# Search among crystals of space group C2/m that contain oxygen for a crystal with a specified maximum zone-centre phonon frequency without LO shift

To identify a crystal with a maximum zone-centre phonon frequency without LO shift of 485.9 cm⁻¹ (tolerance 10.0 cm⁻¹) among 9 crystals of space group C2/m that contain oxygen, PBEsol calculations were run in GPAW 26.7.0 for one candidate at a time. Values of the bulk modulus from earlier calculations are given for all candidates in the table that follows.

\begin{tabular}{lr}
\hline
candidate & bulk modulus (GPa) \\
\hline
SrCa3O4 & 110 \\
Ca2BiSbO6 & 136 \\
KY2AgO4 & 97 \\
Bi4PClO4 & 62 \\
ScInCu2O4 & 141 \\
Sr2BiSbO6 & 131 \\
ScAlO3 & 163 \\
AlInCu2O4 & 161 \\
Sr2HfSnO6 & 163 \\
\hline
\end{tabular}

Earlier results for crystals of space group C2/m that contain oxygen showed that those with a higher bulk modulus mostly had a higher maximum zone-centre phonon frequency without LO shift. This guided the choice of candidates.

The first candidate was Sr2BiSbO6, for which the maximum zone-centre phonon frequency without LO shift came out as 655.0 cm⁻¹. The value was above the target. A crystal with a lower bulk modulus, KY2AgO4 at 97 GPa, was calculated next and yielded 490.4 cm⁻¹. This crystal was therefore the one sought, and the search ended.